We want a crystal with a substitution energy of 3.1 eV, give or take 0.1 eV, from a set of 11 point defects in crystals that contain gallium. Each candidate gets its own PBE calculation in VASP 6.6.1. Here is the change in volume per atom of each candidate, from earlier calculations.

\begin{tabular}{lrrr}
\hline
candidate & crystal structure & defect & change in volume (\%) \\
\hline
Ga4AsP3 & R-3m & Se-doped, cell of 32 atoms & 0.796 \\
GaN & zinc blende & As-doped, cell of 54 atoms & 3.025 \\
Ga3Sb2P & P3m1 & Se-doped, cell of 36 atoms & 1.374 \\
AlGaIn2N4 & I-4 & Si-doped, cell of 32 atoms & -0.790 \\
AlGaIn4P6 & Pm & As-doped, cell of 24 atoms & 0.968 \\
Ga3AsPN & P3m1 & Se-doped, cell of 24 atoms & 2.685 \\
AlGaInN3 & Cm & Zr-doped, cell of 36 atoms & 0.793 \\
AlGaPN & Pmm2 & Se-doped, cell of 32 atoms & 0.952 \\
Al3GaSb4 & R3m & In-doped, cell of 32 atoms & 1.198 \\
Al2GaInN4 & P3m1 & Mg-doped, cell of 32 atoms & -1.668 \\
Ga3SbP2 & P3m1 & S-doped, cell of 36 atoms & 0.736 \\
\hline
\end{tabular}

Among point defects in crystals that contain gallium, a larger change in volume per atom has mostly gone with a higher substitution energy in earlier results. That guides the choice here.

The first candidate is S-doped Ga3SbP2. Its substitution energy comes out at 0.2 eV. The result is too low. We move to As-doped GaN, whose change in volume per atom is larger at 3.025 %, and get 3.1 eV. That fits the target of 3.1 eV. The crystal is found after two runs.